Calculations with PBEsol in SIESTA were used to determine at which biaxial strain in the (0001) plane the strain normal to the plane of GeTe (R3m) comes to −1.61 %, within 0.20 %. Runs are available at -2, -1, +1 and +2 % and at no other settings, which means the setting in question can only be one of these.

At −2 %, the first value obtained is 2.22 %. It is known that a crystal that is stretched in a plane usually gets thinner across it. With the current value too high, this pointed the search toward −1 %, and the run there gave 0.98 %. From a straight line through the last two runs, the target should be reached at about +1.1 %. The next run is therefore made at +1 %, the nearest setting available, and gives −0.82 %. Drawing a straight line through the two most recent points puts the target at roughly +1.9 %, and the run at +2 %, the nearest available setting, yields −1.55 %. This satisfies the tolerance, and the search is complete.